Formation energy screening of crystals that contain lithium

We search 10 crystals that contain lithium for a formation energy of -0.61 eV/atom within 0.10 eV/atom, running LDA in VASP 6.6.1 on one candidate after another. Earlier calculations supply the volume per atom for every candidate. The table collects these values.

| candidate | structure | volume per atom (Å³) |
|---|---|---|
| LiBiO3 | R-3c | 11.62 |
| K2Li8TaNbO10 | P1 | 10.32 |
| LiPt7 | Fm-3m | 14.36 |
| Li2AgAu5 | C222 | 15.52 |
| LiLaTi2O6 | Pmm2 | 11.37 |
| Li3Ni2SbO6 | C2/m | 8.91 |
| Li6Zn2Pt6GeSn | Fmm2 | 13.94 |
| LiTa2O5 | Cmcm | 13.39 |
| LiAg3 | Cmmm | 15.49 |
| SrLi2TaNbO7 | P4/mmm | 11.50 |

For crystals that contain lithium, earlier results link a larger volume per atom to a higher formation energy in most cases, and the search follows this trend.

1. Starting with LiTa2O5, we obtain -2.76 eV/atom.
2. That is too low, so the next candidate has a larger volume per atom: LiAg3, at 15.49 Å³. It gives -0.13 eV/atom.
3. That is too high, so the next candidate has a smaller volume per atom: LiPt7, at 14.36 Å³. It gives -0.26 eV/atom.
4. Too high. The next choice is Li6Zn2Pt6GeSn, with a smaller volume per atom of 13.94 Å³, and it returns -0.49 eV/atom.

After four runs, the search stops with no hit. The rule that guides it points to a volume per atom from 13.39 Å³ to 13.94 Å³, and the remaining candidates all lie outside that window. Li6Zn2Pt6GeSn comes closest, with -0.49 eV/atom.